The question was at which strain along [0001] under uniaxial stress the transverse strain of YScAlN3 (P3m1) came to 0.406 %, within 0.040 %. This was answered by PET-OMat-S calculations in UPET. We could run the calculations at -2, -1, +1 and +2 %, and at no other settings.

Run 1 was made at +1 % and gave -0.167 %. Since the value was too low and a crystal that is stretched in one direction usually shrinks across it, the setting was moved to -1 %. That run gave 0.185 %. A linear estimate placed the target at about -2.3 %. The run was made at -2 % instead, as the nearest possible setting, and gave 0.382 %. The result lay within the tolerance, so the search stopped there.